For TlBiSe2 (R-3m), I searched for the biaxial strain in the (0001) plane that gives a mean nearest-neighbour distance of 3.032 Å within 0.002 Å, using PBEsol in VASP. The setting can only take the values -2.4, -1.2, 0, +1.2 and +2.4 %.

First run, at 0 %: 3.011 Å. Current result: too low. Stretching a crystal usually moves its atoms apart, so the correction points one way, and +2.4 % is the next run. It gives 3.031 Å. That is close enough to 3.032 Å to be within the tolerance, so no further runs are needed.